**Crystals that contain copper: screening by maximum zone-centre phonon frequency without LO shift**

The aim is a maximum zone-centre phonon frequency without LO shift of 203.0 cm⁻¹, within 4.0 cm⁻¹, among 10 crystals that contain copper. Each candidate gets its own AM05 calculation in VASP.

Candidates and their known mean atomic mass:

| candidate | structure | mean atomic mass (u) |
|---|---|---|
| TiAlCuPt | F-43m | 83.4 |
| Ga3CuP2Se2 | P-4m2 | 61.6 |
| CuAu | P4/mmm | 130.3 |
| CuAg | CsCl type | 85.7 |
| TiAlCuRh | F-43m | 60.3 |
| CdCu | CsCl type | 88.0 |
| ZnCu | CsCl type | 64.5 |
| TiAlCuIr | F-43m | 82.7 |
| CuRh3 | Pmmm | 93.1 |
| NbAlCu2 | P4/mmm | 61.7 |

Earlier results for crystals that contain copper show that those with a higher mean atomic mass mostly have a lower maximum zone-centre phonon frequency without LO shift. This guides the choice among the candidates. A first calculation on NbAlCu2 returns 298.4 cm⁻¹. Too high. Next is CuRh3, which has a higher mean atomic mass (93.1 u), giving 248.2 cm⁻¹. The result lies above the target, so the search moves to a higher mean atomic mass. CuAu, at 130.3 u, gives 204.0 cm⁻¹. That matches the target within tolerance, and the search ends with this crystal.